Thickness of a hydrogen-capped film with (110) faces as a control on the ionisation energy of C (diamond)

The task: find the thickness of a hydrogen-capped film with (110) faces at which C (diamond) has an ionisation energy of 3.340 eV, within 0.030 eV. We calculate with PBEsol in CP2K. PBE supplies the relaxed structures on which these calculations rest. Here the calculation accepts only a few settings, namely 5.1, 8.8, 12.6 and 16.4 Å.

Our first setting is 12.6 Å. It gives 2.810 eV.

The result is below the target. To find the direction, we run at 5.1 Å as well, and obtain 3.321 eV.

That value lies close enough to the target, 3.340 eV, and we stop after two runs.